This memo tracks a search through 12 crystals that contain indium for a density of 9.15 g/cm³, within 0.20 g/cm³. Each candidate is run separately with MACE-MPA-0 in MACE.

The table gives the mean atomic mass of each candidate, which is known in advance.

```
candidate,mean atomic mass (u)
AlInSe3 (R3c),75.74
AlIn2AuSb4 (P-4m2),117.58
AlInSbAs (P-4m2),84.62
InAuPtSn (F-43m),156.40
CuInS2 (I-42d),60.62
Sc2InN3 (P-3m1),41.13
AlGaIn2P4 (R3m),56.28
AlInBN3 (P3m1),32.44
AlGa2InAs4 (Cm),72.62
InFeO3 (R3c),43.73
Ga3InAs4 (Pm-3m),77.96
InAu (P-3m1),155.89
```

For crystals that contain indium, earlier results point to a trend: the mean atomic mass and the density mostly rise together. So a higher mean atomic mass suggests a higher density, and we pick accordingly.

1. Our first run is on AlIn2AuSb4, which gives 5.94 g/cm³.
2. That is too low, so we move to a crystal with a higher mean atomic mass: InAuPtSn, at 156.40 u. It gives 12.81 g/cm³.
3. The result is above target, so a lower mean atomic mass is called for. InAu has 155.89 u and comes out at 10.65 g/cm³.

No hit this time. With a target of 9.15 g/cm³ and the rule we searched by, the mean atomic mass we need lies between 117.58 u and 155.89 u, and none of the untried candidates falls inside it. This is after three runs. The closest value on record is InAu's, 10.65 g/cm³.